The aim is to find the share of Si replaced by Ge at which SiC (P6_3mc) has a volume per atom of 11.9 Å³, within 0.1 Å³. The runs were made with HSE06 in the unnamed code. Only the settings 0, 25, 50, 75 and 100 % are available for runs.

The first run, at 50 %, gives 11.0 Å³. This is too low. With only one run, the direction is not yet known, so a second run is made at 100 %. It gives 11.9 Å³. The target, 11.9 Å³, is reached within the tolerance, so the search ends.